**Nb3CoS6 (P6_322): adjusting biaxial strain in the (0001) plane to reach a required density**

The task is to find the biaxial strain in the (0001) plane at which Nb3CoS6 (P6_322) has a density of 5.96 g/cm³, to within 0.02 g/cm³. Calculations with GFN1-xTB, run in tblite, are used for this. For this question, the available settings are -3, -1.5, 0, +1.5 and +3 % only.

The first run, at 0 %, gives 5.77 g/cm³.

So far the value is too low. It is known that stretching a crystal usually lowers its density. The search therefore moves to -1.5 %, with the result 5.87 g/cm³.

The last two results, joined by a straight line, meet the target at about -2.8 %. At -3 %, the available setting closest to this, the result is 5.97 g/cm³.

Since this value is within the tolerance, no further run is needed. In total, the search took three runs.

The table below lists all runs described above, in the order in which they were made.

| strain (%) | density (g/cm³) |
|---|---|
| 0 | 5.77 |
| -1.5 | 5.87 |
| -3 | 5.97 |